At which share of Zr replaced by V does the density of ZrWSi (P-62m) reach 10.189 g/cm³, within 0.010 g/cm³? PBEsol calculations in VASP 6.6.1 are used to find out. Runs are restricted to 0, 33.3, 66.7 and 100 %, with no intermediate settings possible.

We start at 100 % and obtain 10.486 g/cm³. Too high a value from the first run, made at the outermost setting, leaves one side to search. Running 33.3 % next yields 10.268 g/cm³.

A linear estimate from the last two points gives about 9 %. The closest setting available, 0 %, gives 10.195 g/cm³. This meets the target within the tolerance, which ends the search.